Search for the strain along [0001] under uniaxial stress that gives B5As2P3 (R3m) the wanted uniaxial stress

The aim is to find the strain along [0001] under uniaxial stress at which B5As2P3 (R3m) has a uniaxial stress of 8.77 GPa (within 1.00 GPa), using PET-OMAD-S calculations carried out with UPET 0.3.1. Runs are restricted to -3, -1.5, +1.5 and +3 %.

The first run, at -1.5 %, gives -4.86 GPa.

So far the result is too low, and more stretching needs more tensile stress. The search therefore moves to +1.5 %, where the value is 4.85 GPa.

The linear estimate based on the last two runs is about +2.7 %. Running at the nearest available setting, +3 %, yields 9.33 GPa.

Since this is within the tolerance, no further runs are needed, and the search is complete after three runs.

In the table that follows, each run mentioned above appears in the order in which it was performed.

```
strain (%)	uniaxial stress (GPa)
-1.5	-4.86
1.5	4.85
3	9.33
```